We seek, among 10 crystals that contain carbon, one whose mean nearest-neighbour distance is 2.2362 Å within 0.0100 Å, calculating the mean nearest-neighbour distance of one candidate at a time with SevenNet-0 in SevenNet.

Each candidate, with its mean atomic mass, which is already known:

| candidate | mean atomic mass (u) |
|---|---|
| Zr2Cr2SiC3 (P3m1) | 43.8 |
| La6MgInC2 (P4/mmm) | 99.7 |
| TaNb2C3 (Cm) | 67.1 |
| Hf2GaC (P6_3/mmc) | 109.7 |
| ZrHf6C7 (R-3m) | 89.0 |
| Zr4C3N (Pm-3m) | 51.9 |
| NbSiC2 (P3m1) | 36.3 |
| TaMoC2 (P-3m1) | 75.2 |
| Ti2NbC3 (Immm) | 37.4 |
| Zr3CN2 (Immm) | 52.3 |

Earlier results for crystals that contain carbon show that those with a higher mean atomic mass mostly have a larger mean nearest-neighbour distance. This guides the choice among the candidates.

1. The first candidate is NbSiC2. Its mean nearest-neighbour distance: 1.9536 Å.
2. Since the last result is too low, the next candidate has a higher mean atomic mass: TaNb2C3, at 67.1 u, giving 2.2346 Å.

The target is 2.2362 Å, and this crystal meets it. Total: two runs.